## Finding the pressure that gives MgAu2F12 (P-4m2) its target lattice parameter a

For MgAu2F12 (P-4m2), we are looking for the pressure that gives a lattice parameter a of 5.869 Å within 0.005 Å. Each run is a rev-vdW-DF2 calculation in VASP. For now, the set of settings we can run is limited to 0, 0.5, 1, 1.5 and 2 GPa.

First up is the run at 0 GPa, which gives 5.979 Å.
So far the result is too high. Since pressure usually shortens the lattice parameters, we moved to 1 GPa next, and that gave 5.920 Å.
Following a straight line through the last two runs, the target should be near 1.86 GPa. At 2 GPa, the nearest setting available, we get 5.870 Å.
We are now within the tolerance of the target, so no further runs are needed. In total the search took three runs.

For reference, the full set of runs follows in the order they were carried out.

| pressure (GPa) | a (Å) |
|---|---|
| 0 | 5.979 |
| 1 | 5.920 |
| 2 | 5.870 |